### Share of Mg replaced by In and the density of states near the Fermi level of SrMg2Ag (P4/mmm)

The question addressed here is at which share of Mg replaced by In the density of states near the Fermi level of SrMg2Ag (P4/mmm) comes to 0.48 states/eV per atom, allowing a deviation of 0.01 states/eV per atom. Calculations with PBEsol, run in VASP, are used to answer it. Because runs are possible only at 0, 25, 50, 75 and 100 %, any setting outside this list lies beyond what the data set can address.

The first run, at 100 %, gives 0.38 states/eV per atom. The search began at one end of the settings, where the result turned out too low. Only one direction was left open after that, and the following run, at 50 %, gave 0.48 states/eV per atom. With this the search was complete, since the result is within the tolerance.